Finding a crystal with a chosen formation energy among crystals that contain lutetium

For a set of 13 crystals that contain lutetium, the task is to find one with a formation energy of -3.54 eV/atom, within 0.10 eV/atom. Candidates are calculated one by one with PBE in VASP.

Below, the table lists the mean atomic mass of each candidate, which is already known.

| candidate | mean atomic mass (u) |
|---|---|
| Lu3Sc2N5 (R-3m) | 68.5 |
| LuNbPb2O6 (P4/mmm) | 77.8 |
| LuY3O6 (R3) | 53.8 |
| Lu2Al3Fe (R-3m) | 81.1 |
| LuAl2In2Ni (Cmcm) | 86.2 |
| La2LuY3O9 (Cm) | 57.6 |
| Lu12In3Ni2 (I4/mmm) | 150.7 |
| LuYIn2O6 (I-42m) | 59.0 |
| LuTaO4 (P1) | 70.0 |
| LuGaFe6Ge5 (P-6m2) | 72.5 |
| NaLuAg8Sb4 (C2/m) | 110.6 |
| Lu5Co4Ni15C6 (P6/mmm) | 68.8 |
| Lu2ZnS4 (spinel) | 77.7 |

The next candidate was chosen using a trend from earlier results for crystals that contain lutetium: a higher mean atomic mass mostly goes with a higher formation energy. We start with NaLuAg8Sb4, which gives a formation energy of -0.17 eV/atom. Too high, so a crystal with a lower mean atomic mass is tried: LuY3O6, at 53.8 u, which gives -3.59 eV/atom. This crystal meets the target within the tolerance, which ended the search after two runs.